This search aims to identify, among 13 crystals of space group Pmm2, one whose density equals 6.56 g/cm³ within 0.20 g/cm³. The density of each candidate is computed individually with LDA in SIESTA 5.4.2. The table below gives the known mean atomic mass of every candidate.

```
candidate	mean atomic mass (u)
In4AsN3	72.03
BaSrTi2O6	41.67
Ti3V2MoN6	35.46
In2Ni3Cu3Sb2	83.99
ScNbBr2N2	54.28
AlBSbN	43.39
Mg3AsP	35.76
WMo3Te8	124.37
Al3Ga3P5N	38.25
KTiSeO	45.48
AlGaPN	35.42
Fe2NiPt	91.37
ZrNb3Si4	60.29
```

Earlier results show a trend for crystals of space group Pmm2: those with a higher mean atomic mass mostly have a higher density. Candidates are chosen with this in mind.

The first crystal taken up is AlBSbN, and its density is found to be 5.11 g/cm³.

To bring the result up, a candidate with a higher mean atomic mass is needed. The next calculation is for ScNbBr2N2, with a mean atomic mass of 54.28 u, and gives 4.77 g/cm³.

The result for ScNbBr2N2 moved away from the target, contrary to the rule of thumb, which shows that the mean atomic mass is not the only factor. The search continues. To bring the result up, a candidate with a higher mean atomic mass is needed. The next calculation is for In4AsN3, with a mean atomic mass of 72.03 u, and gives 6.69 g/cm³.

This satisfies the tolerance, so the crystal is the one sought. The search required three runs in total.